On the pressure required for a chosen density in NbVN2 (P3m1)

The task is to determine the pressure that brings the density of NbVN2 (P3m1) to 6.050 g/cm³ ± 0.008 g/cm³, by calculations with PBE in VASP. No setting other than 0, 1.5, 3 and 6 GPa is available for a run.

The first run, at 0 GPa, gives 5.965 g/cm³.

It is established that pressure raises the density. With the value so far too low, the search continues at 3 GPa. The result is 6.045 g/cm³.

With the target at 6.050 g/cm³, the result falls within the tolerance. The search therefore stops.